The task is to find the share of Te replaced by S at which Bi4Sb2Te9 (single layer) has a lattice parameter a of 4.18 Å, within 0.02 Å, using PBEsol in GPAW. Calculations are available only at the following settings: 0, 33.3, 55.6, 77.8 and 100 %.

Starting at 77.8 %, the value comes out as 4.02 Å. The result lies below the target, and one run cannot show which way to move. The run at 33.3 % gives 4.18 Å. The target of 4.18 Å is thus met within the tolerance, and the search stops here.